**Screening crystals that contain carbon by density**

Which of 13 crystals that contain carbon has a density of 2.63 g/cm³, within 0.40 g/cm³? We calculate the density with PET-MAD-S 1.6 in UPET, one candidate after another. Each candidate comes with a known mean atomic mass, collected in the table below.

| candidate | structure | mean atomic mass (u) |
|---|---|---|
| ZrSi4C5 | Imm2 | 26.4 |
| Nb2CN | Pmmn | 53.0 |
| Ta2MoC3 | C2/m | 82.3 |
| GeSnPb2C2 | Imm2 | 105.0 |
| TaVSiC | R3m | 68.0 |
| TiVC2 | R-3m | 30.7 |
| ZrTaC2 | P4/mmm | 74.0 |
| Ge2PbC | R3m | 91.1 |
| WMoC | P2_12_12 | 97.3 |
| Nb2CN | P4/nmm | 53.0 |
| Si5C | Amm2 | 25.4 |
| VW2CN2 | Cm | 76.4 |
| Hf3AlC | Cmcm | 114.9 |

For crystals that contain carbon, earlier results link a higher mean atomic mass to a mostly higher density, and the search relies on this link. The first candidate is GeSnPb2C2, and its density comes out as 8.04 g/cm³. The result is too high. A lower mean atomic mass points to Nb2CN (Pmmn), with 53.0 u, and the calculation gives 7.88 g/cm³. The value exceeds the target, so we move to ZrSi4C5, whose mean atomic mass of 26.4 u is lower. It gives 3.84 g/cm³. We continue with Si5C, whose mean atomic mass is lower at 25.4 u, because the last result is too high. This yields 2.54 g/cm³. This crystal meets the target of 2.63 g/cm³, and the search stops.